We have 8 crystals that contain silver. We look for one with an effective hole mass of 0.294 mₑ, within 0.030 mₑ. Each candidate is calculated separately with r2SCAN+rVV10, using VASP 6.6.1. The structures used here come from an earlier relaxation with PBEsol. Earlier calculations give the band gap of each candidate. They are listed below.

| candidate | band gap (eV) |
|---|---|
| GaAgTe2 (I-42d) | 0.7 |
| AgInTe2 (I-42d) | 0.5 |
| AlGaAg2Te4 (I-4) | 1.1 |
| Ag2GeS3 (Cc) | 0.7 |
| AlAgTe2 (I-42d) | 1.7 |
| In2Ag2GeS6 (Cc) | 1.2 |
| AlInAg2Te4 (I-4) | 1.1 |
| Cs2VAgO4 (Cmc2_1) | 3.1 |

For crystals that contain silver, earlier results link the two properties: a larger band gap mostly comes with a larger effective hole mass. This tells us which candidate to try. The search begins with Cs2VAgO4, which gives 4.361 mₑ. We are too high. A crystal with a smaller band gap should help. GaAgTe2 has 0.7 eV and gives 0.154 mₑ. The value falls short of the target. Next is AlGaAg2Te4, with a larger band gap, namely 1.1 eV. The calculation gives 0.224 mₑ. By a linear estimate, the target needs a band gap of about 1.5 eV. The nearest crystal left is AlAgTe2, with 1.7 eV. Its value is 0.301 mₑ. This is the crystal sought. We found it after four runs.